I want to know at what thickness of a film with (10-10) faces the minimum direct gap of CdS (wurtzite) comes to 3.7 eV, within 0.1 eV, and I determine this from GLLB-SC calculations run in GPAW 26.7.0. The geometries come from an earlier relaxation with PBEsol. Runs are available only at 3.6, 7.2, 10.7 and 14.3 Å.

At 10.7 Å the result is 2.9 eV. This is below the target, but one run alone does not show the trend. The second run, at 3.6 Å, gives 3.6 eV. That is within tolerance, so I stopped there.